**Search over strain along [001] under uniaxial stress for a set density in Ni5Ge3 (C2/c)**

Calculations with PET-OMAD-S, run in UPET 0.3.1, are used to find the strain along [001] under uniaxial stress at which Ni5Ge3 (C2/c) has a density of 8.814 g/cm³ to within 0.006 g/cm³. Only the following settings can be calculated: -2, -1, 0, +1 and +2 %.

The first run, at 0 %, gives 8.876 g/cm³. Current value: too high. As stretching a crystal usually lowers its density, the search turns to +1 %, which returns 8.847 g/cm³. From the last two runs, a linear estimate places the target at roughly +2.1 %. The run at +2 %, the nearest setting, yields 8.815 g/cm³. That is close enough to 8.814 g/cm³, and the search finishes here.

All runs described above are listed below in the order in which they were carried out.

```
strain (%)  density (g/cm³)
0                     8.876
1                     8.847
2                     8.815
```